Among 12 crystals of space group Pm that contain phosphorus, we look for a Debye temperature of 285 K, allowing a tolerance of 5 K. The Debye temperature is computed with PET-OMAD-S in UPET 0.3.1, one candidate at a time. For each candidate, the volume per atom from earlier calculations is given in the table below.

| candidate | volume per atom (Å³) |
|---|---|
| AlGa3Sb3P | 26.4 |
| Al2GaBP2N2 | 13.2 |
| Al3SbAs3P | 22.9 |
| TaNbSbPS2 | 18.7 |
| Al2In2SbAsP2 | 25.5 |
| Al5InAs3P3 | 22.4 |
| Al3GaSb3P | 26.5 |
| GaIn3As2P2 | 25.3 |
| TaNb3BiAsP2 | 17.7 |
| In4As3P | 27.5 |
| Al2In3AsP2N2 | 19.4 |
| In2AsP | 26.8 |

Earlier results for crystals of space group Pm that contain phosphorus show that those with a larger volume per atom mostly have a lower Debye temperature. This tendency guides the choice among the candidates.

The first candidate is Al2In3AsP2N2, with a Debye temperature of 342 K.

With the result above the target, we continue with Al5InAs3P3, whose volume per atom is larger at 22.4 Å³. It gives 377 K.

The calculation for Al5InAs3P3 does not follow the rule of thumb, since the result moves away from the target. Other factors besides the volume per atom matter, so we continue. With the result above the target, we continue with Al3GaSb3P, whose volume per atom is larger at 26.5 Å³. It gives 288 K.

This crystal is therefore the one that was sought, and the search ends after three runs.